I looked for the biaxial strain in its plane at which the mean nearest-neighbour distance of WMoSe4 (single layer) comes to 2.540 Å, within 0.003 Å, using Stillinger-Weber in LAMMPS 22 Jul 2025. Runs are possible only at -2.4, -1.2, 0, +1.2 and +2.4 %.

The first setting is 0 %. The result is 2.517 Å. The value so far is too low. Since stretching a crystal usually moves its atoms apart, the next run was +2.4 %, which gave 2.549 Å. The linear estimate from the last two runs is about +1.7 %. The closest setting available is +1.2 %, giving 2.533 Å. The search ends without a setting inside the tolerance. +1.2 % and +2.4 % are neighbours, and 2.540 Å falls between their results, yet both miss it. +1.2 % comes closest with 2.533 Å. Interpolating linearly between the two gives about +1.7 % for 2.540 Å.